Target: a density of 13.1 g/cm³ ± 0.3 g/cm³, among 10 crystals that contain nitrogen. Each density is calculated individually with optB86b-vdW in VASP 6.6.1. The mean atomic mass of each candidate is already known:

| candidate | mean atomic mass (u) |
|---|---|
| Ti2NbCN2 (I4/mmm) | 38 |
| Al2PN (P3m1) | 25 |
| CrN (rock salt) | 33 |
| HfTi2TaN4 (Pmm2) | 64 |
| GaAlN2 (R-3m) | 31 |
| NaTiBrN (R3m) | 41 |
| ZrN (WC type) | 53 |
| Hf4C3N (Pm-3m) | 96 |
| AlGa2N3 (I-4m2) | 35 |
| TaN (wurtzite) | 97 |

In earlier results for crystals that contain nitrogen, the density is mostly higher where the mean atomic mass is higher. The search relies on this within these crystals.

1. The first candidate is GaAlN2, with a density of 5.8 g/cm³.
2. The result is below the target. We move to a higher mean atomic mass and try Hf4C3N (96 u), which gives 13.0 g/cm³.

Hf4C3N meets the target of 13.1 g/cm³ with 13.0 g/cm³, after two runs.